The task is to find which of 10 crystals of space group R32 that contain oxygen has a minimum direct gap of 2.3 eV, within 0.2 eV. The minimum direct gap is calculated for one candidate at a time, with HSE06@PBE in GPAW 26.7.0. The calculations use crystal structures that had already been relaxed with another method, PBEsol.

The mean atomic mass is already known for every candidate and is listed below:

```
candidate   mean atomic mass (u)
CsBe2BO3F2                 27.53
SrAl2SnO6                  35.63
RbBe2BO3F2                 22.26
Na2TaNO6                   33.69
LiP2HO6                    16.59
YAl2InO6                   35.37
KBe2BO3F2                  17.10
YAl2GaO6                   30.86
HfCdO3                     67.78
NaLiNb2O6                  31.17
```

Earlier results for crystals of space group R32 that contain oxygen show that those with a higher mean atomic mass mostly have a smaller minimum direct gap, and we use this to guide the choice of the next candidate. The first candidate is Na2TaNO6, whose minimum direct gap comes out at 3.5 eV. The result is too high, so we pick YAl2InO6, which has a higher mean atomic mass of 35.37 u. Its calculation gives 4.0 eV. This goes against the rule of thumb, since YAl2InO6 lands further from the target. Other things than the mean atomic mass matter too, and the search carries on. Since the result is above the target, we turn to a crystal with a higher mean atomic mass, namely SrAl2SnO6 (35.63 u). It gives 2.2 eV. This is the crystal we were looking for, so the search ends here after three runs.